**A target minimum direct gap among crystals of space group P-3m1**

This search covers 8 crystals of space group P-3m1. The target is a minimum direct gap of 2.06 eV, within 0.09 eV. PBEsol calculations in CP2K 2026.2 are run for one candidate at a time. The atomic positions and cell shapes were taken from a prior r2SCAN relaxation.

The table below lists the mean atomic mass of each candidate, which is already known.

| candidate | mean atomic mass (u) |
|---|---|
| Ca2SiO4 | 25 |
| Y2O3 | 45 |
| Zr2HfO6 | 51 |
| Hf2SN2 | 83 |
| Ca3HfTi2O9 | 36 |
| Ca2SF2 | 30 |
| Ba3HfTi2O9 | 55 |
| SiGe | 50 |

The choice of candidates follows a trend seen in earlier results for crystals of space group P-3m1. In these, a higher mean atomic mass usually comes with a smaller minimum direct gap.

We start with Zr2HfO6. The calculation gives 3.75 eV. This is too high. A crystal with a higher mean atomic mass is next: Hf2SN2, with 83 u. It gives 1.91 eV. This is too low. A crystal with a lower mean atomic mass is next: Ba3HfTi2O9, with 55 u. It gives 2.29 eV. After three runs, the screening stops without a suitable crystal. The wanted mean atomic mass should lie between 55 u and 83 u, given the results and the rule that guided the search. No candidate left to try falls inside this window. The nearest value came from Hf2SN2, with 1.91 eV.